# Searching crystals that contain germanium for a given band gap

The goal is to find, among 8 crystals that contain germanium, a crystal whose band gap is 3.8 eV to within 0.2 eV. The band gap was computed with mBJ in VASP, candidate by candidate. The atomic positions and cells were relaxed with r2SCAN+rVV10 first, and the calculations here were run on those structures. The table lists the mean atomic mass of each candidate, which was known beforehand:

```
candidate,mean atomic mass (u)
GeSnTeSe (Pmc2_1),99.48
GeSnO2 (P4mm),55.83
Ge4Se3S (Pm),69.94
Ca2GeSnF8 (P4mm),35.29
Sr2GeSnF8 (P4mm),43.21
GeSe (Pnma),75.80
Ge2OF2 (C2/m),39.85
GeSnPb2F8 (P4mm),63.14
```

Earlier results for crystals that contain germanium show that a higher mean atomic mass mostly goes with a smaller band gap, so that's a useful guide for picking the next candidate.

I started with GeSnO2, which gives 0.8 eV. Too low means going to a lower mean atomic mass. For Ca2GeSnF8 (mean atomic mass 35.29 u) the result is 4.6 eV. Drawing a straight line through the previous two points, the target should be near a mean atomic mass of 39.61 u. The nearest remaining candidate is Ge2OF2, at 39.85 u, which gives 3.8 eV. This one meets the target of 3.8 eV, so the search ends here after three runs.